We wish to know the pressure at which the mean nearest-neighbour distance of Pt2Si (I4/mmm) comes to 2.449 Å, give or take 0.001 Å. Calculations with PBEsol, carried out in the unnamed code, will settle the question. Runs are available at 0, 2, 4, 6 and 8 GPa only, so the answer must be sought among these settings.

We begin at 0 GPa and obtain 2.463 Å. Our value is too high at this stage. Since pressure usually brings the atoms closer together, the next setting to try is 2 GPa, and it gives 2.456 Å. A linear estimate from the last two runs puts the target at roughly 4.0 GPa. The nearest setting we can use is 4 GPa, and there the result is 2.449 Å. That result is close enough to the target of 2.449 Å, and the search ends after three runs.